### Selecting from crystals that contain tellurium by band gap

The task is to find which of 8 crystals that contain tellurium has a band gap of 0.71 eV, within 0.05 eV. The band gap is calculated for one candidate at a time, with SCAN in GPAW. The crystal structures had been relaxed with LDA before these calculations.

The mean atomic mass is known for all candidates. The table lists it.

| candidate | mean atomic mass (u) |
|---|---|
| HgTe (wurtzite) | 164 |
| Cd2TeSe (P3m1) | 108 |
| YInAg2Te4 (I-4) | 116 |
| TlTe (I4/mcm) | 166 |
| Zn4TeSe2S (Amm2) | 72 |
| AgInTe2 (I-42d) | 119 |
| Cd2TeSe (P-4m2) | 108 |
| Hg4TeSe2S (Amm2) | 140 |

For crystals that contain tellurium, earlier results link mean atomic mass and band gap. A higher value of one mostly comes with a lower value of the other. The choice of candidates follows this.

The search starts with TlTe. The result is 0.00 eV. The value is below the target. The next candidate should have a lower mean atomic mass. YInAg2Te4 has 116 u, and it gives 1.36 eV. A linear estimate from the last two results gives a mean atomic mass of about 140 u. The closest remaining candidate is Hg4TeSe2S, with 140 u. Its result is 0.00 eV. The last two results define a straight line. It reaches the target at a mean atomic mass of about 127 u. AgInTe2 is nearest among those left, at 119 u, and it gives 0.41 eV. The search ends without a match. The results so far place the wanted mean atomic mass between 116 u and 119 u. None of the untried candidates has a mean atomic mass in that range. The closest result is that of AgInTe2, at 0.41 eV. The search used four runs in total.